Calculations with PBE, run in the unnamed plane-wave code, were used to find the share of Al replaced by Ga that brings the lattice parameter b of Al3SbAs2 (Imm2) to 12.524 Å, allowing a deviation of 0.001 Å. Calculations for this entry are available only at 0, 16.7, 50, 83.3 and 100 %.

At 83.3 %, the starting point, the calculation yields 12.511 Å. Since the result is too low and one run cannot indicate the direction, 16.7 % is tried next, with the result 12.501 Å.

The value moved in the wrong direction, so the search turns around to 100 %, which yields 12.524 Å. The result lies within the allowed deviation from the target, so the search ends after three runs.